**Choice of a crystal among crystals of space group P2_1/m by mean nearest-neighbour distance**

The task is to find, among 13 crystals of space group P2_1/m, one with a mean nearest-neighbour distance of 2.7309 Å within 0.0090 Å. Candidates are calculated one by one with EAM in LAMMPS 22 Jul 2025. For each candidate, the mean atomic mass is already available:

| candidate | mean atomic mass (u) |
|---|---|
| Co2PdPt | 104.8 |
| TaW | 182.4 |
| FeCo | 57.4 |
| AlCu3 | 54.4 |
| TiMo | 71.9 |
| Co2NiPd | 70.7 |
| WMo | 139.9 |
| Co5AgPd | 72.7 |
| CuAg | 85.7 |
| Ti4CoNiCu2 | 54.5 |
| Al2Ni | 37.6 |
| W3Mo | 161.9 |
| TiMo2 | 79.9 |

The search is guided by a trend seen in earlier results for crystals of space group P2_1/m: where the mean atomic mass is higher, the mean nearest-neighbour distance is mostly larger as well. First comes Co2PdPt. Its mean nearest-neighbour distance is 2.5530 Å. To raise the result, a crystal with a higher mean atomic mass is taken: TaW (182.4 u). Its result is 2.7421 Å. By a linear estimate, the target lies at a mean atomic mass of about 177.8 u. The next candidate is W3Mo, nearest at 161.9 u, with a result of 2.7350 Å. W3Mo meets the target with 2.7350 Å, after three runs.